### Finding the share of Ag replaced by Al at which Ag (fcc) reaches a wanted volume per atom

For Ag (fcc), we ask which share of Ag replaced by Al gives a volume per atom of 17.03 Å³, with a tolerance of 0.09 Å³, and answer it with MACE-MPA-0 runs in MACE. Runs can be performed at 0, 25, 50, 75 and 100 %, but not at any intermediate setting.

The first calculation, at 100 %, yields 16.47 Å³.
A value that is too low at an end setting leaves only one direction open. Moving that way, we try 75 % next and find 16.68 Å³.
By a linear estimate the target lies near 33 %. The nearest setting we can use is 25 %, which gives 17.19 Å³.
The last two runs suggest, on a straight line, a setting of about 41 %. We use 50 % and get 16.76 Å³.
The search ends without a match. Results for 25 % and 50 %, two adjacent settings, enclose 17.03 Å³ but both miss the tolerance. We report 25 %, at 17.19 Å³, as the closest, and estimate from a straight line that the target would be reached at about 34 %.